# Matching a wanted formation energy within crystals that contain zirconium

I searched 9 crystals that contain zirconium for a formation energy of -2.2964 eV/atom, with a tolerance of 0.1000 eV/atom, calculating one candidate at a time with SevenNet-l3i5 in SevenNet 0.13.0. For each candidate I already had the mean atomic mass, shown in this table.

```
candidate,structure,mean atomic mass (u)
Ca2ZrHfO6,P4/mmm,45
BaSrZr2O6,Pmn2_1,50
Zr2TiWSi4,Pm,66
Zr3Al3PdIr2,P-62m,94
RbLaZr2O6,P4/mmm,50
ZrMoN2,P-6m2,54
ZrSnPb2O6,Amm2,72
ZrTi2Pb3O9,P4/mmm,64
ZrAuSiAs,P4/nmm,98
```

I chose the next candidate using a trend from earlier results: for crystals that contain zirconium, a higher mean atomic mass mostly means a higher formation energy.

For ZrAuSiAs, my first candidate, the formation energy is -0.5043 eV/atom. Since the value is too high, the next choice is ZrTi2Pb3O9, whose mean atomic mass is lower at 64 u. The result is -2.3011 eV/atom. So this is the crystal I was looking for.